Runs with PBEsol in GPAW search for the biaxial strain in the (001) plane that brings the band gap of BaLaPbPO6 (F-43m) to 2.721 eV, within 0.009 eV. Runs are possible only at 0, +1, +2 and +3 %.

The first run, at 0 %, gives 2.783 eV.

Already at an end of the range, the first run gave a value that is too high. That leaves settings on one side only. Next is +2 %, which gives 2.656 eV.

From the last two runs, a linear estimate gives roughly +1.0 %. +1 % is the nearest setting on offer, and it yields 2.719 eV.

This lies within the tolerance. Done in three runs.